Goal: a minimum direct gap of 2.529 eV for ZnS (wurtzite), within 0.004 eV, by choosing the thickness of a film with (10-10) faces. Method: PBE, run in Quantum ESPRESSO 7.5. These calculations use structures that were relaxed with LDA. Only the settings 6.5, 9.7, 13 and 16.2 Å are open to us.

The search starts at 16.2 Å, which gives 2.446 eV. The search starts at the edge of the range of settings. That first value is already too low. So every remaining candidate lies on one side. Next comes 13 Å. The result is 2.451 eV.

The direction was correct. The step was too short. At 9.7 Å, further along, the value is 2.474 eV. The last step helped but fell short. Going on to 6.5 Å gives 2.530 eV. This meets the target within the tolerance. The search took four runs.